For ScInN2 (P2/m), the share of In replaced by Ga is varied until the density reaches 6.3 g/cm³ within 0.1 g/cm³. Each run is a PBEsol calculation in ABINIT. No values are stored for settings other than 0, 33.3, 66.7 and 100 %.

Starting at 66.7 % gives a value of 6.0 g/cm³. This is too low, and one run does not show which way to go, so a second run follows at 33.3 %. It gives 6.3 g/cm³. Since this lies within the tolerance of the target, no further runs are needed.